We go through 9 crystals of two elements one at a time, computing the minimum direct gap with PBE+D3(BJ) in SIESTA 5.4.2, until one lands within 0.20 eV of 5.51 eV.

Below, the table gives each candidate with its formation energy from earlier calculations.

```json
[
  {"candidate": "Li3As", "structure": "P6/mmm", "formation energy (eV/atom)": -0.56},
  {"candidate": "GaTe", "structure": "C2/m", "formation energy (eV/atom)": -0.32},
  {"candidate": "AgBr", "structure": "rock salt", "formation energy (eV/atom)": -0.51},
  {"candidate": "ZnO", "structure": "rock salt", "formation energy (eV/atom)": -1.44},
  {"candidate": "PbO", "structure": "Pbcm", "formation energy (eV/atom)": -1.10},
  {"candidate": "CaF2", "structure": "P4/mmm", "formation energy (eV/atom)": -4.02},
  {"candidate": "AgI", "structure": "rock salt", "formation energy (eV/atom)": -0.45},
  {"candidate": "SiS2", "structure": "I-42d", "formation energy (eV/atom)": -0.86},
  {"candidate": "LiBr", "structure": "rock salt", "formation energy (eV/atom)": -1.83}
]
```

Earlier results for crystals of two elements show that those with a higher formation energy mostly have a smaller minimum direct gap. This guides the choice of candidates.

First candidate: SiS2. Its minimum direct gap comes out at 2.73 eV. That is too low, so we move to a crystal with a lower formation energy: LiBr, at -1.83 eV/atom. It gives 5.22 eV. The result lies below the target. Next is CaF2, whose formation energy is lower (-4.02 eV/atom), and it yields 5.64 eV. That settles it. This crystal is the one sought, found after three runs.